Calculations in the unnamed plane-wave code with PBEsol are used here. They should find the strain along [010] under uniaxial stress at which FeCoNi (Imm2) reaches a mean nearest-neighbour distance of 2.4508 Å, within 0.0010 Å. For this search, the available settings are -1, -0.5, 0, +0.5 and +1 %. Values in between cannot be calculated.

Run one is at +0.5 %. It yields 2.4394 Å. Too low, then. With one run, the direction is not yet clear. We try +1 % next and get 2.4342 Å. A straight line through the last two runs reaches the target near -0.60 %. The closest available setting is -0.5 %. It gives 2.4502 Å. The result matches 2.4508 Å within the tolerance. We stop here.